The question was which of 8 crystals that contain calcium had a band gap of 2.50 eV, within 0.10 eV. We calculated the band gap one candidate at a time, with rSCAN in GPAW 26.7.0. The crystal structures had been relaxed with PBEsol before these calculations.

We already had the mean atomic mass of all candidates. Here it is.

| candidate | mean atomic mass (u) |
|---|---|
| CaO (rock salt) | 28.0 |
| SrCaTi2O6 (Imm2) | 31.9 |
| SrCaPI (Pmm2) | 71.4 |
| Ca3BiN (Pm-3m) | 68.6 |
| CaHg (CsCl type) | 120.3 |
| CaAuSb (P6_3/mmc) | 119.6 |
| CaS (rock salt) | 36.1 |
| CaSe (rock salt) | 59.5 |

Among crystals that contain calcium, a higher mean atomic mass had mostly gone with a smaller band gap in earlier results. We used this to choose.

1. The search began with CaS, which gave 2.73 eV.
2. The result was above the target. We chose CaSe, whose mean atomic mass was higher at 59.5 u. It gave 2.43 eV.

The target was met by CaSe, at 2.43 eV. That took two runs in all.